The question addressed is at which biaxial strain in its plane the mean nearest-neighbour distance of ReMoSe4 (single layer) comes to 2.522 Å, within 0.001 Å. It is answered with PET-OMat-S calculations in UPET 0.3.1. The available settings are limited to -1.5, -0.75, 0, +0.75 and +1.5 %.

The first run, at 0 %, gives 2.528 Å.

Because stretching a crystal usually moves its atoms apart, and the value so far is too high, the search was moved to −1.5 %. A value of 2.522 Å was found.

With this, 2.522 Å is reached within the tolerance, and no further setting is tried.